I am looking for the biaxial strain in the (001) plane at which the volume per atom of Ge5Sn (P2/m) comes to 24.38 Å³ (within 0.07 Å³), using PBEsol in GPAW 26.7.0. Runs are possible only at -1.2, 0, +1.2 and +2.4 %, so the answer has to come from these settings.

I started at 0 %, which gives 24.79 Å³.

The value so far was too high. Since stretching a crystal usually gives it more volume, I moved to -1.2 %, on the side this points to, and obtained 24.36 Å³.

Since this is within the tolerance, no further runs were needed.